At which biaxial strain in the (001) plane does Ni8SiGe7 (Pm) reach a mean nearest-neighbour distance of 2.365 Å, within 0.001 Å? This is determined by calculations with SevenNet-0 in SevenNet 0.13.0. Runs exist for 0, +0.8, +1.6 and +2.4 % only. Other settings are not covered.

At +1.6 %, the first calculation yields 2.369 Å. The current value is too high. Since stretching a crystal usually moves its atoms apart, the next setting is 0 %, which gives 2.361 Å.

A linear estimate based on the last two runs gives +0.80 %. The closest available setting is +0.8 %. It yields 2.365 Å. This is within the tolerance, and the search ends.

All runs, in chronological order:

| strain (%) | mean nearest-neighbour distance (Å) |
|---|---|
| 1.6 | 2.369 |
| 0 | 2.361 |
| 0.8 | 2.365 |